We sought the share of Si replaced by Ga at which the lattice parameter a of Si2GeC (Cm) reaches 12.878 Å, within 0.010 Å, using PET-MAD-S 1.6 calculations in UPET 0.3.1. Runs are available at 0, 5.56, 8.33 and 16.67 % and at no other settings.

A calculation at 0 % gives a value of 13.018 Å. Since the first run was made at an extreme setting and the value obtained was too high, the remaining settings all lie on one side. Of these, 5.56 % is the next, and it gives 12.910 Å. The last two values, joined by a straight line, point to about 7.2 %. Since 8.33 % is the closest available setting, it was used next and gives 12.873 Å. This meets the target within the tolerance, and the search is therefore complete.